## The density we want: a search through crystals of space group Cmmm

I search 12 crystals of space group Cmmm for a density of 7.562 g/cm³, within 0.200 g/cm³. Each candidate gets its own PBEsol calculation in the unnamed code.

Each candidate's mean atomic mass, already known beforehand, is in the table below.

```
candidate   mean atomic mass (u)
V5Ru                       59.30
Bi4TeSeO4                 110.65
Cu3Rh                      73.39
VSbO4                      39.45
Al3Ag                      47.20
Ca2NiH4                    20.41
Pb3Te2S                   151.48
Ti6Co2NiW3                 84.61
Ta2CuRu                   131.63
V5Si                       47.13
HfTi2NbO8                  41.26
TaWO4                      71.46
```

I let earlier results for crystals of space group Cmmm guide the choice. In those, the density is mostly higher where the mean atomic mass is higher.

1. The first candidate is Pb3Te2S, with a density of 8.095 g/cm³.
2. Since the result lies above the target, I pick Ta2CuRu, whose mean atomic mass is lower at 131.63 u. It gives 14.521 g/cm³.
3. Ta2CuRu goes the wrong way, contrary to the rule of thumb. The mean atomic mass alone does not decide the result. Since the result lies above the target, I pick HfTi2NbO8, whose mean atomic mass is lower at 41.26 u. It gives 6.101 g/cm³.
4. A linear estimate places the target at a mean atomic mass near 56.94 u. Among the remaining crystals, V5Ru with 59.30 u is closest. It gives 7.633 g/cm³.

This lies within the tolerance, so the search ends with this crystal after four runs.